### Searching films that contain gallium for a chosen ionisation energy

Among 14 films that contain gallium, one with an ionisation energy of 6.20 eV within 0.06 eV is the goal. We compute the ionisation energy candidate by candidate with MS2 in GPAW. A prior relaxation with PBE supplies the crystal structures for these calculations. Previous calculations fix the band gap of every candidate. The table below gathers these results.

\begin{tabular}{lrrr}
\hline
candidate & crystal structure & film & band gap (eV) \\
\hline
Ga3SbAsP(11-20) & P3m1 & 6.2 Å & 0.44 \\
GaAs(110) & zinc blende & 10.2 Å & 0.96 \\
GaInAs2(11-20) & R3m & 4.2 Å & 1.72 \\
GaP(11-20) & wurtzite & 5.8 Å & 1.39 \\
GaPO4(100) & I-4 & 10.0 Å & 3.43 \\
AlGaPN(11-20) & R3m & 7.1 Å & 1.27 \\
AlGaInP3(010) & Cm & 8.0 Å & 1.69 \\
LiGaS2(110) & I-42d & 10.0 Å & 3.17 \\
Ga4As3P(010) & Cm & 10.1 Å & 1.02 \\
AlGa2P3(010) & Imm2 & 5.8 Å & 0.61 \\
Al2GaP3(11-20) & P3m1 & 3.9 Å & 2.52 \\
AlGa2SbAs2(100) & I-4m2 & 4.2 Å & 1.19 \\
GaN(10-10) & wurtzite & 11.2 Å & 1.58 \\
Al4GaAs2P3(100) & Imm2 & 7.9 Å & 1.65 \\
\hline
\end{tabular}

Earlier results indicate that, within films that contain gallium, the ionisation energy is mostly higher where the band gap is larger. This trend guides the selection. First in line is Al4GaAs2P3(100), with a calculated ionisation energy of 5.82 eV. Too low, so we pick a crystal with a larger band gap. The choice is GaInAs2(11-20), at 1.72 eV, which gives 5.35 eV. The calculation for GaInAs2(11-20) departs from the target instead of approaching it. Other factors besides the band gap clearly play a part, and the search proceeds. To raise the result, the next candidate is Al2GaP3(11-20), whose band gap of 2.52 eV is larger. It gives 6.20 eV. This crystal is the one the search looks for, so the search ends.